Candidate by candidate, r2SCAN+rVV10 calculations in the unnamed plane-wave code test 10 sulfur-doped crystals for a substitution energy within 0.200 eV of 2.925 eV.

From earlier calculations, the change in volume per atom of each candidate is known. The values are as follows.

```
candidate    crystal structure                     defect  change in volume (%)
CuBSe2                   I-42d  S-doped, cell of 32 atoms                -1.118
MnCN2                     R-3m  S-doped, cell of 32 atoms                 2.511
CdCuAgSnSe4                I-4  S-doped, cell of 40 atoms                -0.737
Ta4NbC4                   I4/m  S-doped, cell of 36 atoms                 2.218
BaGeB2O6                   R-3  S-doped, cell of 40 atoms                 3.235
Cd2Si2As3P                  C2  S-doped, cell of 32 atoms                 0.658
Si3N4                   P6_3/m  S-doped, cell of 42 atoms                 2.833
GeSe                      Pnma  S-doped, cell of 32 atoms                -0.572
Ti2O                 CdI2 type  S-doped, cell of 27 atoms                 3.785
YCuO2                     R-3m  S-doped, cell of 52 atoms                 1.535
```

The search draws on a trend in earlier results for sulfur-doped crystals. Those with a larger change in volume per atom mostly show a higher substitution energy.

First up is S-doped Si3N4, yielding 6.102 eV.

To bring the value down, we try S-doped Cd2Si2As3P, with a change in volume per atom of 0.658 %, which is smaller. It returns 0.498 eV.

A linear estimate from the last two results points to a change in volume per atom near 1.600 %. The closest candidate left is S-doped YCuO2, at 1.535 %, which yields 2.836 eV.

This is the crystal the search is after, found after three runs.